# Control of the mean nearest-neighbour distance of Ga3InN4 (P3m1) by the strain along [0001] under uniaxial stress

Using PBE+D4 in VASP, we determine the strain along [0001] under uniaxial stress at which Ga3InN4 (P3m1) attains a mean nearest-neighbour distance of 1.948 Å, to within 0.001 Å. We compute this quantity only at -3, -2, -1 and 0 %.

At 0 %, the calculation yields 1.966 Å. Because stretching a crystal usually moves its atoms apart and the present value is too high, we choose -2 % as the next setting. It gives 1.953 Å.

Drawing a straight line through the two latest results places the target at about -2.8 %. At the nearest setting, -3 %, we find 1.948 Å. With this value inside the tolerance around the target of 1.948 Å, the search concludes.

We summarize all of these runs below, in the order in which they were made.

| strain (%) | mean nearest-neighbour distance (Å) |
|---|---|
| 0 | 1.966 |
| -2 | 1.953 |
| -3 | 1.948 |